This section determines the biaxial strain in the (010) plane that gives TiGe2O6 (C2) a density of 3.420 g/cm³, within 0.008 g/cm³, from PBE calculations in VASP. The available settings are limited to -3, -2, -1 and 0 %.

At 0 %, the first calculation yields 3.313 g/cm³. The current value is too low. Since stretching a crystal usually lowers its density, the next run uses -2 % and gives 3.421 g/cm³. The search therefore ends after two runs, since the result falls within the tolerance.